The question is which of 17 crystals of space group I-4m2 has a transverse speed of sound of 4.177 km/s, within 0.100 km/s. The transverse speed of sound is calculated for one candidate at a time with r2SCAN in VASP 6.6.1.

The table below lists the mean atomic mass of each candidate, which is known in advance.

| candidate | mean atomic mass (u) |
|---|---|
| MgCd2Te3 | 105.3 |
| In3SbAs2 | 102.7 |
| AlIn2AsP2 | 65.6 |
| AlIn4Sb5 | 109.5 |
| Si2Sn | 58.3 |
| GaB2PN2 | 25.1 |
| Al2BAsP2 | 33.6 |
| Al2CuAsSe2 | 58.4 |
| GaIn2As2P | 80.0 |
| Mg3Se2S | 43.8 |
| AlIn2As3 | 80.2 |
| Al4GaSb2As3 | 64.6 |
| Al2GaP3 | 36.1 |
| LaNbGe2O8 | 42.1 |
| Mg3Hg2S5 | 63.4 |
| Mg4CdSe3S2 | 51.1 |
| Si2Ge | 42.9 |

Earlier results for crystals of space group I-4m2 suggest that a higher mean atomic mass usually goes with a lower transverse speed of sound, and we use that to guide the choice.

Starting with GaB2PN2, the calculated transverse speed of sound is 6.277 km/s.

Too high, so the next choice is AlIn2AsP2, whose mean atomic mass is higher at 65.6 u. The result is 2.879 km/s.

A linear estimate based on the last two results points to a mean atomic mass of around 50.1 u. I took Mg4CdSe3S2, whose mean atomic mass of 51.1 u is closest, and got 2.331 km/s.

Mg4CdSe3S2 does not follow the rule of thumb: its result is further from the target. So other factors besides the mean atomic mass play a role. Since the result is too low, I moved to a crystal with a lower mean atomic mass, namely Al2BAsP2 (33.6 u), which gives 4.455 km/s.

Drawing a straight line through the last two points, the target corresponds to a mean atomic mass near 35.9 u. The nearest remaining crystal is Al2GaP3 (36.1 u), which gives 4.208 km/s.

With this result the crystal counts as a match for 4.177 km/s, and no further candidates need to be checked.